This search goes through 11 single layers one at a time, calculating the in-plane Young's modulus with PBE in VASP, until one reaches 128.12 N/m within 4.00 N/m.

The table gives the mean nearest-neighbour distance of each candidate, taken from earlier calculations.

| candidate | mean nearest-neighbour distance (Å) |
|---|---|
| NbMoS4 | 2.4373 |
| GeSnSe4 | 2.6290 |
| ZnCl2 | 2.4888 |
| ScBiTe2S | 2.8541 |
| Y2Te3 | 3.0351 |
| GeSnS4 | 2.4741 |
| BiSbI6 | 3.0670 |
| GeSnO4 | 1.9830 |
| IrO2 | 2.0313 |
| In2Se3 | 2.7395 |
| ZrSn2S6 | 2.5946 |

The choice is guided by earlier results for single layers: in these, a larger mean nearest-neighbour distance usually comes with a lower in-plane Young's modulus. We began with GeSnS4, which gives 71.91 N/m. Below the target, hence a smaller mean nearest-neighbour distance: GeSnO4, with 1.9830 Å, gives 129.38 N/m. That identifies the crystal sought, and no further candidates are needed.